**Finding the right biaxial strain in the (001) plane for a target maximum atomic spin moment in ZrHfCr2N4 (Cmmm)**

For ZrHfCr2N4 (Cmmm), I searched for the biaxial strain in the (001) plane that sets its maximum atomic spin moment to 2.559 μB, within 0.010 μB, using PBE in VASP 6.6.1. I could only run the calculations at -4.5, -3, -1.5 and 0 %, so the answer has to come from those settings.

The first calculation, at 0 %, comes out at 2.765 μB. At the edge of the available range, the first setting gives a value above the target. The search is thus restricted to one side. Setting -3 % is tried next and yields 2.624 μB. Drawing a straight line through the last two results, I expect the target near -4.4 %. I ran the closest available setting, -4.5 %, and got 2.556 μB. Since this is within the tolerance, there was no need for another run.